To find the shear strain ε_xz at which TiB2 (P6/mmm) has an energy above the undeformed crystal of 2.5 meV/atom, within 0.5 meV/atom, a series of LDA calculations was run in the unnamed plane-wave code. Runs can be performed at +0.29, +0.57, +0.86, +1.14, +1.43, +1.71 and +2 %, and at no settings in between.

A first calculation at +1.71 % returns 8.6 meV/atom. At this point the result is too high. It is known that the energy rises as the crystal is deformed further. This points the search toward +1.14 %, where the value is 3.8 meV/atom.

The result moved toward the target without reaching it, and we continue to +0.86 %, which yields 2.2 meV/atom. Since this falls within the tolerance, the search is finished.